## Which of the crystals that contain oxygen reaches a wanted minimum direct gap

I look among 12 crystals that contain oxygen for one with a minimum direct gap of 8.44 eV within 0.20 eV, calculating each candidate in turn with DD-PBE0 in VASP 6.6.1. The geometries used here had been relaxed with HSE06 in advance. The table gives the known mean atomic mass of each candidate.

\begin{tabular}{lrr}
\hline
candidate & structure & mean atomic mass (u) \\
\hline
K2CO3 & P6\_3/mcm & 23.03 \\
LaAlO3 & R-3c & 42.78 \\
ZnO & wurtzite & 40.69 \\
YAsO3 & R3m & 42.36 \\
Li2CO3 & P6\_3/mcm & 12.31 \\
SrSnO3 & Imma & 50.87 \\
SnPbO3 & I4/mcm & 74.78 \\
CaPb2O5 & C2/c & 66.81 \\
Na2CO3 & P6\_3/mcm & 17.66 \\
WO3 & P6/mmm & 57.96 \\
HfTiO4 & I-4m2 & 48.39 \\
La2O3 & P-3m1 & 65.16 \\
\hline
\end{tabular}

In earlier results for crystals that contain oxygen, the minimum direct gap mostly falls as the mean atomic mass rises, so a higher mean atomic mass points to a smaller minimum direct gap. I picked candidates on that basis.

LaAlO3 comes first, and its minimum direct gap is 5.92 eV. Too low, so next comes K2CO3 with a lower mean atomic mass of 23.03 u, giving 8.45 eV. With this result, the search is complete. This is the crystal I was after.